A density of states near the Fermi level of 0.329 states/eV per atom, within 0.020 states/eV per atom, is sought among 10 crystals that contain arsenic. The density of states near the Fermi level of each candidate is obtained separately from an r2SCAN+SOC calculation in the unnamed code. Structural relaxation was done separately, with r2SCAN, prior to the calculations reported here.

The mean atomic mass of every candidate is already known and is listed below.

| candidate | mean atomic mass (u) |
|---|---|
| WAs2 (C2/m) | 111 |
| TaWAs2 (Pmm2) | 129 |
| ScAsS2 (C2/c) | 46 |
| MoAs2 (C2/m) | 82 |
| In2AsN (R3m) | 80 |
| CuGeAsSe (R3m) | 73 |
| AlGa4As4N (R3m) | 62 |
| Y4ScAs5 (I4/m) | 78 |
| GaInAs2 (R-3m) | 84 |
| Sc2AsTe (R-3m) | 73 |

The choice is guided by earlier results for crystals that contain arsenic, in which the mean atomic mass and the density of states near the Fermi level mostly rise together.

The first candidate is In2AsN, with a calculated density of states near the Fermi level of 0.153 states/eV per atom.

To bring the result up, a crystal with a higher mean atomic mass is needed, and WAs2, with a mean atomic mass of 111 u, gives 0.343 states/eV per atom.

With this the result falls inside the tolerance, which identifies the crystal that was looked for.